Using PET-OMat-S in UPET, we searched for the share of Hf replaced by Zr at which the Debye temperature of HfWN2 (P-6) equalled 493.9 K within 3.0 K. Runs could be carried out only at 0, 33.3, 66.7 and 100 %, so the search was restricted to these settings.

We began at 66.7 % and obtained 513.6 K. As the first value was too high and its trend unknown, a second run was made at 33.3 %, which gave 493.3 K. This fell within the tolerance, so the search was complete after two runs. Interpolating between the runs, exactly 493.9 K would have been reached at about 34.3 %.